ZnAlNO (Pca2_1): thickness of a film with (100) faces required for a given band gap

Calculations with PBEsol in the unnamed code were used to find at which thickness of a film with (100) faces the band gap of ZnAlNO (Pca2_1) came to 1.830 eV, within 0.020 eV. The runs were restricted to the following settings: 5.5, 8.2, 11 and 13.7 Å.

A first calculation at 5.5 Å yielded 2.117 eV. At the outermost setting, the first run had returned a value above the target. The search continued on the one remaining side with 8.2 Å, which gave 1.820 eV. This met the tolerance, and the search stopped after two runs.